# Looking for a target Young's modulus among crystals that contain aluminium

The question here is which of 12 crystals that contain aluminium has a Young's modulus of 67.15 GPa, within 10.00 GPa. We calculate the Young's modulus for one candidate at a time with PET-OMAD-S in UPET 0.3.1. Earlier calculations give the formation energy for each candidate:

| candidate | structure | formation energy (eV/atom) |
|---|---|---|
| Nb3AlPtMo3 | R3 | -0.2883 |
| Sc2Al3GaN6 | C2/m | -1.3620 |
| AlGa3InAs3P2 | Cm | -0.3348 |
| AlCuIr | Imma | -0.1998 |
| YAlInN3 | C2/m | -0.8326 |
| Al2In2BiAs3 | Amm2 | -0.1678 |
| Al4BiSb2As | I-42m | -0.1173 |
| Al3Ga5As5P3 | P3m1 | -0.3842 |
| InAlN2 | R-3m | -0.4878 |
| Al3BAs2P2 | P3m1 | -0.2732 |
| AlGaIn2N4 | P3m1 | -0.4417 |
| TiAlPd2 | Heusler | -0.7749 |

Among crystals that contain aluminium, a higher formation energy has mostly gone together with a lower Young's modulus in earlier results, which helps guide the choice here.

Our first calculation is for TiAlPd2. The result is 108.67 GPa.

To bring the value down, we choose a crystal with a higher formation energy, namely InAlN2 (-0.4878 eV/atom). The result is 324.26 GPa.

For InAlN2, the value went the wrong way despite the rule of thumb. Clearly the formation energy does not tell the whole story, but we keep going. To bring the value down, we choose a crystal with a higher formation energy, namely Al4BiSb2As (-0.1173 eV/atom). The result is 68.67 GPa.

The result falls inside the tolerance, so this crystal is the one we were after.